# A step-by-step search among crystals of space group R3m that contain phosphorus for a target maximum zone-centre phonon frequency without LO shift

In this example we search among 10 crystals of space group R3m that contain phosphorus. The goal is a maximum zone-centre phonon frequency without LO shift of 313.4 cm⁻¹, within 10.0 cm⁻¹. We run MACE-MPA-0 calculations in MACE, one candidate after another.

Before we start, let us look at what is known. Earlier calculations provide the bulk modulus of each candidate. The table lists them.

| candidate | bulk modulus (GPa) |
|---|---|
| In5Sb3AsP | 45.13 |
| Al5P3N2 | 105.40 |
| ZnSnAsP | 49.71 |
| CaZrPI | 42.87 |
| TaNb3P3C | 160.18 |
| Al7As3P4 | 90.34 |
| Ga2AsP | 74.54 |
| Ga5As4P | 68.85 |
| GaInP2 | 70.28 |
| B5Sb2AsP2 | 139.78 |

For crystals of space group R3m that contain phosphorus, a higher bulk modulus mostly goes with a higher maximum zone-centre phonon frequency without LO shift. Earlier results show this. It helps us pick the next candidate.

1. Let us begin with Ga5As4P. Its maximum zone-centre phonon frequency without LO shift is 345.1 cm⁻¹.
2. The result is above what we want. We turn to ZnSnAsP, which has a lower bulk modulus of 49.71 GPa. Its calculation gives 314.6 cm⁻¹.

This crystal is the one we wanted. The search ends after two runs.